## A search among crystals with the fcc structure for a prescribed product of resistivity and mean free path

Which of 10 crystals with the fcc structure has a product of resistivity and mean free path of 4.17 ×10⁻¹⁶ Ω m² (tolerance 0.20 ×10⁻¹⁶ Ω m²)? Candidates are evaluated sequentially with PBEsol in ABINIT 10.8.3.

Earlier calculations give the Fermi velocity of each candidate:

| candidate | mean Fermi velocity (×10⁵ m/s) |
|---|---|
| Re | 7.415 |
| Li | 7.936 |
| Rb | 7.183 |
| Zr | 5.068 |
| Hf | 4.750 |
| Cu | 10.713 |
| Pd | 2.962 |
| Ag | 14.152 |
| Ti | 3.556 |
| Au | 13.363 |

Among crystals with the fcc structure, previous calculations indicate that those with a higher Fermi velocity mostly have a larger product of resistivity and mean free path, which is used to select the next candidate. The first calculation, for Hf, yields 5.95 ×10⁻¹⁶ Ω m². Since the result is too high, the next candidate has a lower Fermi velocity. Ti, with 3.556 ×10⁵ m/s, gives 5.27 ×10⁻¹⁶ Ω m². This is above the target, so the next candidate has a lower Fermi velocity: Pd, with a Fermi velocity of 2.962 ×10⁵ m/s. It gives 4.08 ×10⁻¹⁶ Ω m². The crystal therefore matches the target of 4.17 ×10⁻¹⁶ Ω m² within tolerance, after three runs.